**Finding the pressure at which HfSn3O8 (P-4m2) reaches a wanted band gap**

This search targets a band gap of 1.42 eV (within 0.02 eV) for HfSn3O8 (P-4m2), varying the pressure. All runs use PBE in VASP 6.6.1. Runs can be performed at 0, 4, 8 and 16 GPa, but not at any intermediate setting.

At 0 GPa, the first result is 1.17 eV. Starting from an extreme setting, the first result came out too low. This leaves the settings on one side only, and the next run, with 4 GPa, yields 1.30 eV. Fitting a straight line to the last two runs gives about 7.7 GPa. Running at 8 GPa, the nearest setting, yields 1.42 eV. This lies within the tolerance, which completes the search.

The table below lists all runs described above, in the order in which they were made.

```
pressure (GPa)  band gap (eV)
0                        1.17
4                        1.30
8                        1.42
```